Goal: a volume per atom of 10.1 Å³, with a tolerance of 0.6 Å³. Candidates: 9 crystals of space group P-31m. Method: r2SCAN+rVV10 in the unnamed code, one crystal per run. Candidates with their known mean atomic mass:

\begin{tabular}{lr}
\hline
candidate & mean atomic mass (u) \\
\hline
Ni2Ir7 & 162.5 \\
AlSiTe3 & 87.6 \\
W2N & 127.2 \\
Mo2N & 68.6 \\
HfTi2Se6 & 83.1 \\
Mg5ZnTe6 & 79.4 \\
Mn2N & 41.3 \\
SrTa2O6 & 60.6 \\
Cr2N & 39.3 \\
\hline
\end{tabular}

The choice rests on earlier results for crystals of space group P-31m. There, the volume per atom is mostly larger where the mean atomic mass is higher.

Mo2N comes first, with a volume per atom of 12.1 Å³. The last result is above the target, so the search moves to a lower mean atomic mass. SrTa2O6, with 60.6 u, gives 14.2 Å³. Mean atomic mass pointed one way, but the result for SrTa2O6 went the other. The rule of thumb has limits. To bring the value down, the next candidate has a lower mean atomic mass: Cr2N (39.3 u). It returns 9.4 Å³. The last two points suggest, on a straight line, a mean atomic mass of about 42.4 u. With 41.3 u, Mn2N is the closest remaining choice, giving 9.9 Å³. The search ends here, after four runs. This crystal is the one sought.